Our aim was to tune the biaxial strain in the (0001) plane until the mean nearest-neighbour distance of NaPd2 (P6_3/mmc) came within 0.0030 Å of 2.7700 Å. All runs were done in UPET with PET-MAD-S 1.6. Our choice was restricted to the settings we could actually run, which were -2.4, -1.2, 0, +1.2 and +2.4 %.

At 0 %, the result is 2.7957 Å.

So far the value is too high. We know that stretching a crystal usually moves its atoms apart, so the next step was −1.2 %, which gave 2.7710 Å.

We stopped here, since this result is within the tolerance. In total the search took two runs.